## Selecting among crystals of space group P6_3mc by volume per atom

Among 12 crystals of space group P6_3mc, one is sought whose volume per atom is 22.28 Å³, within 0.70 Å³. Each candidate is calculated in turn, using PBEsol in the unnamed plane-wave code. The table lists each candidate with its mean atomic mass, which is already known.

```
candidate  mean atomic mass (u)
Ga2InAs3                  79.84
NbCrAlC                   45.97
ZrTiMoC                   61.76
LaTeF                     95.17
KGeSb                     77.83
ScGaAu                   103.88
VSiC2                     25.76
LuCdGe                   120.00
LiLaGe                    72.83
Ga2InP3                   57.86
MgZn3Te4                  91.36
Ga2InN3                   49.38
```

Among crystals of space group P6_3mc, the mean atomic mass and the volume per atom mostly rise together. So a higher mean atomic mass points to a larger volume per atom. This guides the next choice. Ga2InAs3 is the first candidate. Its volume per atom is 24.47 Å³. The value is too high. So the search moves to a lower mean atomic mass. The next candidate is LiLaGe (72.83 u), which gives 22.69 Å³. The value is close enough to 22.28 Å³. This crystal is therefore the answer.